Search over biaxial strain in the (100) plane for a target volume per atom of Ga2InN3 (Cm)

The target was a volume per atom of 13.561 Å³ for Ga2InN3 (Cm), with a tolerance of 0.040 Å³, and the setting to find was the biaxial strain in the (100) plane. All runs used PBE in VASP. Runs were possible at -2, -1, 0, +1 and +2 % and at no other settings.

The first run, at 0 %, gave 13.146 Å³. Since stretching a crystal usually gives it more volume and the current value was too low, the next run went to +2 %. That run gave 13.546 Å³. That matched the target of 13.561 Å³ within the tolerance, so I stopped.